**Finding the share of Zn replaced by Cd that gives Mg4Zn3O7 (C2/m) a chosen density**

This section looks for the share of Zn replaced by Cd at which the density of Mg4Zn3O7 (C2/m) comes to 4.844 g/cm³ (to within 0.040 g/cm³). The calculations use SevenNet-l3i5 in SevenNet. Runs are possible at 0, 33.3, 66.7 and 100 % and at no other settings.

The first run, at 33.3 %, gives 5.128 g/cm³.

This is above the target. With only one result, the direction is not yet known, so a second run at 100 % is needed. It yields 5.639 g/cm³.

The last step went the wrong way, so the next run is at 0 %, on the other side. It gives 4.859 g/cm³.

Since this is close enough to 4.844 g/cm³, the search ends at this point.